**On the biaxial strain in the (001) plane required for a given density of FeNiPdPt (P4/mmm)**

The aim is to find the biaxial strain in the (001) plane at which the density of FeNiPdPt (P4/mmm) equals 13.32 g/cm³, within a tolerance of 0.01 g/cm³. The calculations use EAM in LAMMPS. The set of settings at which calculations were possible is limited to -2.4, -1.2, 0, +1.2 and +2.4 %.

The search begins at 0 %, where the value obtained is 13.25 g/cm³. The search has so far produced a value that is too low. As stretching a crystal usually lowers its density, the next run is made at -2.4 %, which returns 13.41 g/cm³. A straight line through the last two results reaches the target at about -1.1 %. The nearest available setting is -1.2 %, which gives 13.32 g/cm³. The target is thus reached within the tolerance, and the search ends here.